To find the biaxial strain in the (0001) plane at which the band gap of CdH2O2 (P-3m1) is 3.431 eV, within 0.007 eV, I ran a series of calculations with G0W0@PBE in ABINIT 10.8.3. Before these calculations, the structures were relaxed with r2SCAN+D3(BJ). Bear in mind that the calculations can be set up at -1, -0.5, 0, +0.5 and +1 % and at no other settings.

My starting point was 0 %, and the result there was 3.492 eV. It was too high, and without a second point I had no idea which way to go, so I ran −0.5 % as well, giving 3.526 eV. From a linear estimate based on the last two runs, the target should lie near +0.90 %, so I went to the nearest available setting, +1 %, and got 3.429 eV. Since this lies within the tolerance, the search was complete after three runs.